**Matching a target substitution energy within tin-doped crystals**

Problem: which of 11 tin-doped crystals has a substitution energy of 5.8 eV, within 0.2 eV? The substitution energy is calculated with PBEsol in VASP, one candidate at a time. The distance to the site's neighbours of each candidate is known from earlier calculations:

| candidate | crystal structure | defect | mean distance to neighbours (Å) |
|---|---|---|---|
| Al3SbAs2 | P3m1 | Sn-doped, cell of 24 atoms | 2.615 |
| Al2GaIn2Sb5 | Imm2 | Sn-doped, cell of 30 atoms | 2.855 |
| AlGaCu2O4 | P-3m1 | Sn-doped, −1.2% biaxial strain in the (0001) plane, cell of 32 atoms | 2.059 |
| Al4GaInAs6 | C222 | Sn-doped, cell of 24 atoms | 2.625 |
| GaCuO2 | P6_3/mmc | Sn-doped, cell of 32 atoms | 2.098 |
| AlGa2InO6 | R3 | Sn-doped, cell of 40 atoms | 2.170 |
| TlNi2S2 | I4/mmm | Sn-doped, cell of 25 atoms | 2.600 |
| Al2AsP | R3m | Sn-doped, +1.2% biaxial strain in the (0001) plane, cell of 28 atoms | 2.602 |
| AlInAsP | R3m | Sn-doped, cell of 28 atoms | 2.588 |
| ScAuO2 | R-3m | Sn-doped, cell of 28 atoms | 2.203 |
| ScAl2GaO6 | R3 | Sn-doped, cell of 40 atoms | 2.221 |

For tin-doped crystals, earlier results suggest that a larger distance to the site's neighbours mostly comes with a lower substitution energy. The candidates are picked with this in mind.

For Sn-doped Al2AsP, the first candidate, the calculation gives 2.5 eV. To bring the value up, Sn-doped ScAuO2 is taken next, since its distance to the site's neighbours is smaller (2.203 Å). The result is 6.4 eV. From the last two results, a linear estimate points to a distance to the site's neighbours of about 2.264 Å. Of the remaining crystals, Sn-doped ScAl2GaO6, at 2.221 Å, is nearest. It gives 5.8 eV. Here the crystal meets the target of 5.8 eV, and no further candidates need checking.